**Which of the crystals of space group R3m that contain sulfur has the wanted band gap**

Out of 16 crystals of space group R3m that contain sulfur, we want the one with a band gap of 0.746 eV, within 0.100 eV. Calculations use LAK in VASP 6.6.1 and treat one candidate at a time. The crystal structures had been relaxed with PBE before these calculations. Below is the mean atomic mass of each candidate, known before the search starts.

| candidate | mean atomic mass (u) |
|---|---|
| Zn3Cd5SeS7 | 66.3 |
| CdHgS2 | 94.3 |
| CdHgSeS | 106.0 |
| Mg4CdTeS4 | 46.5 |
| MgCdSeS | 61.9 |
| Cd4Te2SeS | 102.0 |
| MgZn3HgS5 | 58.1 |
| GaAuTeS | 106.6 |
| Mg4Te2SeS | 57.9 |
| Mg2Zn5CdS8 | 46.5 |
| ZnCdSeS | 72.2 |
| SrMgSO | 40.0 |
| Pb4TeSe2S | 143.3 |
| Hg4Te2SeS | 146.1 |
| Be4CdTeS4 | 40.4 |
| Zn4Te2SeS | 78.5 |

Among crystals of space group R3m that contain sulfur, a higher mean atomic mass has so far mostly gone with a smaller band gap. This guides the choice of the next candidate. We start with CdHgSeS and obtain 0.345 eV. With the value too low, the next choice is CdHgS2, which has a lower mean atomic mass of 94.3 u and gives 0.719 eV. That makes it the crystal we set out to find.